A target transverse speed of sound among crystals of space group R3m

Using SevenNet with SevenNet-l3i5+D3(BJ), we calculate the transverse speed of sound of 13 crystals of space group R3m one at a time until one comes within 0.100 km/s of 2.505 km/s. For reference, the following table lists the volume per atom of each candidate, taken from earlier calculations.

```
candidate,volume per atom (Å³)
ZnGaTlO4,12.6
YSc5In2N8,12.0
Si4SnC5,11.4
LuScNi2Sb2,19.1
ZnCdSe2,25.6
Li2AlGaGe2,17.5
ZnGeN2,11.7
ZnInTlO4,13.9
ScZnInO4,12.8
AlIn3Sb2P2,28.4
Ti2Si3C5,11.2
Ga3In4As7,26.1
Zn3Cd2Te5,30.8
```

Among crystals of space group R3m, earlier results indicate that the volume per atom and the transverse speed of sound tend to move in opposite directions. This is used to guide the choice.

Our first calculation, for Zn3Cd2Te5, yields 1.594 km/s.

Since the result is below the target, the next candidate should have a smaller volume per atom. We pick ZnCdSe2 (25.6 Å³), which gives 1.635 km/s.

That is too low, so we turn to a crystal with a smaller volume per atom: LuScNi2Sb2, whose volume per atom is 19.1 Å³. It gives 2.215 km/s.

A straight line through the last two results puts the target at a volume per atom of about 15.8 Å³. Of the remaining candidates, Li2AlGaGe2 (17.5 Å³) comes closest, and it gives 2.759 km/s.

Where does this leave the search? Judging by the results and the rule used to choose candidates, the wanted volume per atom lies between 17.5 Å³ and 19.1 Å³. None of the remaining candidates sits in that window, so the search ends after four runs. The best we found was 2.759 km/s for Li2AlGaGe2.